**Target band gap: a search among crystals that contain silicon**

This workflow searches 14 crystals that contain silicon for a band gap of 1.37 eV, accepting results within 0.20 eV. Each candidate is calculated in turn with PBE+D3(BJ) in CP2K. Each candidate's mean nearest-neighbour distance has already been calculated. The values are summarised in the table below.

```
candidate   structure  mean nearest-neighbour distance (Å)
Si4GeC3         P-43m                                1.989
SnSiO4           Pmmm                                1.890
SnGeSiC          P3m1                                2.103
Si4GeC3          Amm2                                1.950
Ca2Si            Pnma                                3.004
SiS2         P4_2/nmc                                2.154
Si3Ge2SnN8         Pm                                1.781
Si3N4          P6_3/m                                1.736
CdCu2SiSe4        I-4                                2.389
Ca2SiO4        P2_1/c                                1.833
SiGeO4         I4_1md                                1.796
Si4SnC5          P3m1                                1.898
Si3GeSn2         Imm2                                2.476
BaAlSi          P-6m2                                2.833
```

The choice of candidate is guided by earlier results for crystals that contain silicon: in these, the mean nearest-neighbour distance and band gap mostly move in opposite directions, so a larger mean nearest-neighbour distance points to a smaller band gap.

1. The search starts with Si4SnC5. Its band gap comes out at 1.10 eV.
2. Too low. The next choice is Ca2SiO4, whose mean nearest-neighbour distance of 1.833 Å is smaller, and it yields 4.80 eV.
3. Too high. The next choice is SnSiO4, whose mean nearest-neighbour distance of 1.890 Å is larger, and it yields 1.37 eV.

This crystal meets the target of 1.37 eV, which concludes the search after three runs.